The 9 candidates are crystals of space group Pm that contain selenium, and the aim is a maximum zone-centre phonon frequency without LO shift of 147.8 cm⁻¹ within 8.0 cm⁻¹. Calculations use LDA in CP2K, one candidate per run.

Listed below is the mean atomic mass of each candidate, known beforehand.

| candidate | mean atomic mass (u) |
|---|---|
| Ga4TeSeS2 | 69 |
| ZrSnSe2S2 | 72 |
| GeSnSe2 | 87 |
| Bi2Sb2Te5Se | 138 |
| ZnCd3Se4 | 90 |
| GeSnSe2S2 | 69 |
| CdSnTeSe | 109 |
| HgSnTeSe | 131 |
| Zn4Te3Se | 90 |

Earlier results for crystals of space group Pm that contain selenium show that those with a higher mean atomic mass mostly have a lower maximum zone-centre phonon frequency without LO shift. This was used to guide the choice. The first candidate is ZnCd3Se4, with a maximum zone-centre phonon frequency without LO shift of 218.3 cm⁻¹. Since the last value exceeds the target, a candidate with a higher mean atomic mass is chosen. CdSnTeSe (109 u) gives 148.7 cm⁻¹. The target of 147.8 cm⁻¹ is met by this crystal. The search is complete after two runs.